Which of 10 crystals that contain copper has a volume per atom of 13.46 Å³, within 0.30 Å³? We calculate the volume per atom one candidate at a time with PET-OMat-S in UPET. The mean atomic mass of each candidate is already known and listed below.

| candidate | structure | mean atomic mass (u) |
|---|---|---|
| CuSn | R-3m | 91.1 |
| BaYCuRuO5 | P4mm | 52.3 |
| AlCu8 | I4/mmm | 59.5 |
| CuAgAuSn | Pmmm | 121.8 |
| Ti2CuRh | P4mm | 65.5 |
| Cu2BiBr | P-6m2 | 104.0 |
| CoCu2AuSn4 | P3m1 | 107.2 |
| TbInCu | P-62m | 112.4 |
| Al4CuAu | Cccm | 61.4 |
| VCu3Se3S | R3m | 63.8 |

Prior data on crystals that contain copper link a higher mean atomic mass with a larger volume per atom in most cases. This relation directs the search.

The first candidate is TbInCu, with a volume per atom of 21.33 Å³. Since the value lies above the target, we choose BaYCuRuO5, a crystal with a lower mean atomic mass (52.3 u). It returns 13.29 Å³. The search concludes with this crystal, which matches the target.